Finding the pressure at which PtWSe2S2 (C2/m) reaches a target mean nearest-neighbour distance

The aim is to find the pressure at which PtWSe2S2 (C2/m) has a mean nearest-neighbour distance of 2.442 Å, to within 0.001 Å. I use r2SCAN+rVV10 in VASP. Runs are available at 0, 1, 2 and 3 GPa and at no other settings.

The first run, at 2 GPa, gives 2.435 Å. Result so far: too low. It is known that pressure usually brings the atoms closer together, which points to 1 GPa. That run gives 2.439 Å. Drawing a straight line through the last two results puts the target near 0.2 GPa. At 0 GPa, the nearest setting, I obtain 2.443 Å. The value is close enough to 2.442 Å, so I end the search after three runs.